Which biaxial strain in the (0001) plane brings the density of states near the Fermi level of NiPdGe (P3m1) to 0.469 states/eV per atom, give or take 0.006 states/eV per atom? Runs with PBE in GPAW settle it. The available runs cover -1.6, -0.8, 0, +0.8 and +1.6 % and nothing in between.

A first run at -1.6 % returns 0.444 states/eV per atom. The search began at one boundary of the settings, where the value proved too low. Moving to the only side left, it tries 0 % and finds 0.497 states/eV per atom. A linear estimate from the last two results points to about -0.85 %. We run the nearest available setting, -0.8 %, and get 0.468 states/eV per atom. With the target reached within the tolerance, no further runs are needed. In total the search took three runs.